We looked for the strain along [11-20] under uniaxial stress that brings the band gap of CaMg2Sb2 (P-3m1) to 1.324 eV, with a tolerance of 0.006 eV, using G0W0@LDA in ABINIT. The geometries were relaxed first, using PBE, and then kept fixed for these calculations. The calculations could be done at -1, -0.5, 0, +0.5 and +1 % only.

The first run, at −1 %, gives 1.442 eV. The value from the first run, at the extreme setting, was too high. With only one direction left to go, we moved on to 0 %. This run gave 1.433 eV.

The direction was right but the step too short. At +1 %, further along, the result is 1.320 eV. This meets the target of 1.324 eV within the tolerance, which ends the search.